At what pressure does the lattice parameter a of NaSbF6 (Fm-3m) come to 8.0119 Å, within 0.0200 Å? Calculations with PET-OMAD-S in UPET 0.3.1 will settle this. It is worth stating the constraint explicitly: the only settings available for runs are 0, 1.5, 3 and 6 GPa.

We begin at 0 GPa and obtain 8.4401 Å.

The value so far is too high. Since pressure usually shortens the lattice parameters, the next setting should lie on the side this indicates, and so we take 3 GPa, which gives 8.1597 Å.

The straight line through the two most recent results crosses the target close to 4.6 GPa. So we run at 6 GPa, the nearest setting, and get 7.9981 Å.

That meets the tolerance, and we can stop after three runs.

It helps to have the runs side by side, so here they are in the order in which they were performed.

| pressure (GPa) | a (Å) |
|---|---|
| 0 | 8.4401 |
| 3 | 8.1597 |
| 6 | 7.9981 |